## Matching a target minimum direct gap within crystals of space group C2

The question is which of 10 crystals of space group C2 has a minimum direct gap of 5.894 eV, within 0.200 eV. The minimum direct gap is calculated with HSE06@PBE in GPAW, one candidate at a time. The geometries are taken from an earlier relaxation carried out with r2SCAN. For each candidate, the table gives the mean atomic mass, which is known in advance.

```
candidate    mean atomic mass (u)
SiGeO4                      27.45
Ga5As2P3                    59.14
ZnGa4CdSe8                  77.75
ZnAl4CdSe8                  65.53
LaTa2AlO8                   54.65
Al2B3Sb5                    69.52
Zn2Cd3Sn3O8                 59.51
ZnIn4CdSe8                  90.63
Mg2Cd3Sn3O8                 54.37
Al2B3As5                    46.10
```

Earlier results for crystals of space group C2 point to a tendency for the minimum direct gap to be smaller when the mean atomic mass is higher, and the search makes use of this. First to be calculated is ZnGa4CdSe8, which comes out at 2.292 eV. As the result is too low, the search moves to a lower mean atomic mass and takes SiGeO4 (27.45 u), which comes out at 6.329 eV. To bring the result down, a crystal with a higher mean atomic mass is needed, and Al2B3As5, with a mean atomic mass of 46.10 u, gives 2.313 eV. The search ends here without a match. Taken together, the results so far and the rule that guided the search place the mean atomic mass of the wanted crystal between 27.45 u and 46.10 u, yet none of the untried candidates falls in that range. The closest value found was that of SiGeO4, at 6.329 eV.